## Selecting the pressure for a given change in volume per atom in Mg2Sn (antifluorite)

The aim is to determine the pressure at which the change in volume per atom of Mg2Sn (antifluorite) reaches -9.7 % to within 0.3 %. The question is addressed through calculations with r2SCAN in GPAW 26.7.0. Runs were possible at 1.5, 3, 4.5 and 6 GPa only, and the discussion below is confined to these settings.

The search begins at 1.5 GPa, where the result is -3.0 %. With the initial run placed at the end of the range and its result lying above the target, every remaining candidate setting lies on a single side. Of these, 4.5 GPa is taken next, and it gives -7.8 %.

From the last two runs, a linear estimate gives about 5.7 GPa. Of the available settings, 6 GPa lies closest, and it yields -9.9 %. This is sufficiently close to the target value of -9.7 %, and the search ends here.

All calculations discussed in this section are summarised below in chronological order.

```
pressure (GPa)  change in volume (%)
1.5                             -3.0
4.5                             -7.8
6                               -9.9
```